The question is at which biaxial strain in its plane the band gap of BiSbTe3 (single layer) reaches 1.521 eV, within 0.010 eV. I answered it with GLLB-SC calculations in GPAW. All geometries come from an earlier relaxation with PBEsol. Runs are restricted to the following settings: -0.75, 0, +0.75 and +1.5 %.

A first calculation at 0 % returns 1.477 eV. Too low, and one result says nothing about the direction. The next run, at +0.75 %, gives 1.404 eV. A straight line through the last two runs reaches the target at about -0.45 %. The nearest available setting is -0.75 %, which gives 1.521 eV. This is close enough to 1.521 eV, and the search ends after three runs.